Screening crystals of space group C2 that contain oxygen for a target band gap

Aim: a crystal among 10 crystals of space group C2 that contain oxygen with a band gap of 6.22 eV, within 0.10 eV. Method: AM05 in Quantum ESPRESSO 7.5, one candidate at a time. All structures used here had first been relaxed with PBEsol. I use the known mean atomic mass of each candidate, given in this table:

\begin{tabular}{lr}
\hline
candidate & mean atomic mass (u) \\
\hline
TiSi2O6 & 22.23 \\
ZrSi2GeO8 & 29.00 \\
Si2CO6 & 18.24 \\
LaYNb2O8 & 45.13 \\
GeC3O8 & 19.72 \\
LaYTa2O8 & 59.81 \\
Sn2CO6 & 38.38 \\
Zr2HfO6 & 50.77 \\
InHgH2O2 & 58.24 \\
Si2SnO6 & 30.10 \\
\hline
\end{tabular}

Among crystals of space group C2 that contain oxygen, a higher mean atomic mass has mostly gone with a smaller band gap in earlier results. I let this guide my choice.

1. I begin with Sn2CO6 and obtain a band gap of 1.25 eV.
2. With the result below the target, I go to a lower mean atomic mass and calculate Si2CO6 (18.24 u). It gives 6.24 eV.

The result is close enough to 6.22 eV, so this crystal is my answer.